The aim is to find, among 11 crystals of space group I4/mmm, one with a bulk modulus of 213.3 GPa (tolerance 9.0 GPa). Each candidate is calculated in turn with PET-MAD-S 1.6 in UPET. The volume per atom of each candidate is known from earlier calculations and listed below.

| candidate | volume per atom (Å³) |
|---|---|
| Hf5C2N3 | 12.0 |
| TaW6 | 16.2 |
| Ti2Nb2CN3 | 10.4 |
| Li4AgI5 | 27.3 |
| Ti3VC4 | 9.9 |
| Ti2NbN3 | 10.0 |
| NbAl3 | 15.8 |
| TaNb6 | 18.2 |
| Ti2VC3 | 9.8 |
| Hf3C2N | 12.2 |
| Ca2Sb | 31.3 |

Among crystals of space group I4/mmm, a larger volume per atom has mostly gone with a lower bulk modulus in earlier results. The choice follows this.

1. First up is TaNb6: 109.7 GPa.
2. Too low. Next is Ti2VC3, with the smaller volume per atom of 9.8 Å³, giving 238.9 GPa.
3. By a straight line through the last two results, the target lies at a volume per atom of about 11.5 Å³. The closest remaining crystal, Hf5C2N3 (12.0 Å³), gives 222.2 GPa.

The target, 213.3 GPa, is met within tolerance, so the search ends with this crystal after three runs.